## Progress on adjusting share of Hf replaced by Ta to bring the formation energy of Hf8C5 (R-3m) to a target value

Using PBEsol in the unnamed code, we search for the share of Hf replaced by Ta that brings the formation energy of Hf8C5 (R-3m) to -0.659 eV/atom, accepting any result within 0.010 eV/atom. The available settings are 0, 12.5, 62.5, 87.5 and 100 %, and any answer must come from this list.

At 12.5 %, the starting point, the result is -0.808 eV/atom.

This is too low. A single run says nothing about which way the value moves, so we tried 62.5 % as well and got -0.722 eV/atom.

The last two runs define a straight line that crosses the target at about 99 %. At 100 %, the closest setting we can use, the result is -0.627 eV/atom.

A linear estimate from the two most recent runs gives about 87 %. The nearest available setting is 87.5 %, which yields -0.663 eV/atom.

The value is within the tolerance, and we stopped the search at this point, after four runs in total.